For Zn3CdS4 (P3m1), we look for the biaxial strain in the (10-10) plane that brings the band gap to 1.30 eV, within 0.01 eV. Each setting is calculated with PBEsol, using GPAW. Structural relaxation was done first, with PBE, and the calculations here were run on the resulting structures. Possible runs are restricted to the settings -0.75, 0, +0.75 and +1.5 %.

A first calculation at 0 % gives 1.38 eV. The result lies above the target. To find the direction, a second point is calculated at +1.5 %. It gives 1.23 eV. From the last two results, a straight line meets the target at roughly +0.80 %. The run at +0.75 %, the closest available, gives 1.30 eV. Since this lies within the tolerance, the setting is accepted and the search ends.